### Searching point defects in crystals that contain aluminium for a given defect formation energy

Problem: from 9 point defects in crystals that contain aluminium, find a crystal with a defect formation energy of 5.5 eV (tolerance 0.2 eV). The defect formation energy is computed with PBE in Quantum ESPRESSO for one candidate at a time.

Values of outward shift of the neighbours, known from earlier calculations, are as follows for each candidate.

```
candidate   crystal structure                                             defect  mean outward shift of neighbours (Å)
Zn2Al3GaO8               R-3m                Zn-on-Al antisite, cell of 28 atoms                                 0.105
Al2Si               CdI2 type                       Si vacancy, cell of 26 atoms                                -0.126
Al4CuRu                  R-3m                       Ru vacancy, cell of 23 atoms                                 0.011
ZrAl3                  I4/mmm                       Zr vacancy, cell of 35 atoms                                -0.053
Al2Rh                  P4/mmm                       Rh vacancy, cell of 23 atoms                                -0.032
Sc2AlN3                  P2/m  Al-on-Sc antisite (site 2 of 3), cell of 24 atoms                                -0.067
Al3Ni2                  P-3m1         Al vacancy (6-fold site), cell of 29 atoms                                -0.057
NbAlRu2               Heusler                Ru-on-Al antisite, cell of 32 atoms                                 0.037
ScAl5N6                    R3         Al vacancy (site 2 of 3), cell of 23 atoms                                 0.303
```

The choice is guided by a trend seen in earlier results for point defects in crystals that contain aluminium: where the outward shift of the neighbours is larger, the defect formation energy is mostly higher.

1. The calculation for the Si vacancy in Al2Si, the first candidate, gives a defect formation energy of 0.0 eV.
2. The result is below the target. The next candidate should have a larger outward shift of the neighbours, and the Zn-on-Al antisite in Zn2Al3GaO8 (outward shift of the neighbours 0.105 Å) gives 5.8 eV.
3. Since the value exceeds the target, we turn to a crystal with a smaller outward shift of the neighbours, the Ru-on-Al antisite in NbAlRu2 (0.037 Å). Its result is 3.3 eV.

In all, three runs were made, with 5.5 eV as the aim. The results and the guiding rule narrow the outward shift of the neighbours of the wanted crystal to the range from 0.037 Å to 0.105 Å. No candidate still untried lies in this range, so the search closes without a match. The best result was the Zn-on-Al antisite in Zn2Al3GaO8's, at 5.8 eV.